### Matching a target band gap within a set of crystals that contain oxygen

We want to find, among 12 crystals that contain oxygen, one with a band gap of 1.77 eV (within 0.10 eV). Each candidate is calculated in turn using LDA in VASP. Earlier calculations give the formation energy for every candidate, listed below.

```
candidate           formation energy (eV/atom)
GaBiO3 (R3c)                           -1.8804
GePbCO (P3m1)                          -0.1438
CdCuSn2O4 (Pm)                         -1.1873
WBi2O6 (Aea2)                          -2.0598
TiZnWO6 (Cm)                           -2.5787
SnPbO3 (Amm2)                          -1.7351
CsCeO2 (P4/mmm)                        -2.5659
MgZn2CdO4 (I4/mmm)                     -1.8378
In2CdGeO6 (P-6m2)                      -1.6295
LaScNb2O8 (C2)                         -3.4759
AlBiO3 (R3c)                           -2.5269
LuScO3 (P3m1)                          -3.9781
```

Earlier results for crystals that contain oxygen suggest that a higher formation energy usually goes with a smaller band gap, and we use that to guide the choice. I started with TiZnWO6, whose band gap comes out as 2.59 eV. That is too high, so the next candidate should have a higher formation energy: WBi2O6, with -2.0598 eV/atom. It gives 1.70 eV. With this result the crystal counts as a match for 1.77 eV, and no further candidates need to be checked.